Task: find which of 12 crystals of space group P-4m2 that contain antimony has a density of 5.4 g/cm³, within 0.2 g/cm³. The density is calculated for one candidate at a time with MACE-MPA-0 in MACE 0.3.16. Known mean atomic mass for all candidates:

| candidate | mean atomic mass (u) |
|---|---|
| Li4Cu2GeSb | 43.66 |
| B2SbP | 43.59 |
| La2MoSbS2 | 93.27 |
| GaAlSb2 | 85.06 |
| SrZn2Sb2 | 92.38 |
| In2SbP | 95.59 |
| La2ZnNiSb4 | 111.12 |
| AlBSb2 | 70.33 |
| Ta5NbSb2 | 155.15 |
| Al2SbP | 51.67 |
| AlSbP2 | 52.67 |
| Ga2SbP | 73.05 |

The choice is guided by earlier results for crystals of space group P-4m2 that contain antimony: a higher mean atomic mass there mostly comes with a higher density.

The first candidate is Ga2SbP, with a density of 4.9 g/cm³. This is too low, so the next candidate has a higher mean atomic mass: GaAlSb2, with 85.06 u. It gives 4.7 g/cm³. For GaAlSb2, the result moved the wrong way despite its mean atomic mass, so the rule of thumb is not exact. The search goes on. Since the value is too low, the next candidate is La2MoSbS2, whose mean atomic mass is higher (93.27 u). Result: 6.2 g/cm³. From a straight line through the last two runs, the target lies near a mean atomic mass of 88.89 u. SrZn2Sb2 (92.38 u) is nearest among the rest and gives 5.4 g/cm³. With this crystal the target 5.4 g/cm³ is met, and the search ends after four runs.